For CaSc2Sn2 (P4mm), the pressure is sought that gives a lattice parameter a of 4.82 Å to within 0.03 Å. Each setting is evaluated with PBEsol in VASP. Runs can be carried out at 0, 2, 4, 6 and 8 GPa, and at no other settings.

At 0 GPa, the initial calculation yields 4.95 Å.

Given that pressure usually shortens the lattice parameters, and that the present value is too high, the setting 2 GPa follows. Its result is 4.84 Å.

That value is acceptable, and the search is complete.